This section searches for the pressure that gives HfSn3O8 (Cmmm) a lattice parameter a of 7.2067 Å, with a tolerance of 0.0030 Å. All runs use r2SCAN, as implemented in VASP 6.6.1. The available settings are limited to 0, 1.5, 3 and 4.5 GPa.

The first run, at 4.5 GPa, gives 7.1921 Å.
It is known that pressure usually shortens the lattice parameters. With the value so far too low, the search moves to 3 GPa, which yields 7.2073 Å.
This meets the target of 7.2067 Å within the tolerance, and no further runs are needed.
Interpolating between the runs gives about 3.06 GPa for exactly 7.2067 Å.